### Choice of a crystal among crystals of two elements by elastic constant C44

Of 14 crystals of two elements, one is sought whose elastic constant C44 comes to 29 GPa, within 5 GPa. Each candidate is calculated in turn with rSCAN in VASP.

From earlier calculations, the candidates have the following values of volume per atom:

\begin{tabular}{lrr}
\hline
candidate & structure & volume per atom (Å³) \\
\hline
TiPd3 & Cu3Au type & 14.76 \\
InN & wurtzite & 15.58 \\
Si2Ge & I4\_1/amd & 20.94 \\
BaO & rock salt & 21.20 \\
AlN & wurtzite & 10.34 \\
GaAs & zinc blende & 22.71 \\
InAs & zinc blende & 28.52 \\
SiGe & zinc blende & 21.42 \\
ZrC & zinc blende & 16.42 \\
ZrAs & rock salt & 20.27 \\
GeO2 & rutile & 9.39 \\
SnC & zinc blende & 16.06 \\
MgO & rock salt & 9.17 \\
BaTe & rock salt & 44.50 \\
\hline
\end{tabular}

For crystals of two elements, earlier results link a larger volume per atom to a lower elastic constant C44 in most cases. The choice of the next candidate follows this trend.

1. The first candidate is Si2Ge, with an elastic constant C44 of 79 GPa.
2. To lower the result, a crystal with a larger volume per atom is taken: InAs (28.52 Å³). Its result is 31 GPa.

This is the crystal that was looked for, and the search stops here.